At what isotropic strain does the pressure of CsPbBr3 (cubic perovskite) reach -0.4 GPa, within 0.1 GPa? We answer this with PBEsol calculations in the unnamed code. The calculations can be done at +0.6, +1.2, +1.8 and +2.4 %. No other settings are available.

First run: at +2.4 %, we get -1.3 GPa. With the value too low, we look to what we know: compressing the lattice raises the pressure. This points to +1.8 %, which gives -1.0 GPa.

A straight line through the last two points meets the target at roughly +0.60 %. So we try +0.6 % next. The result is -0.4 GPa. Good, that is within the tolerance. No more runs are needed.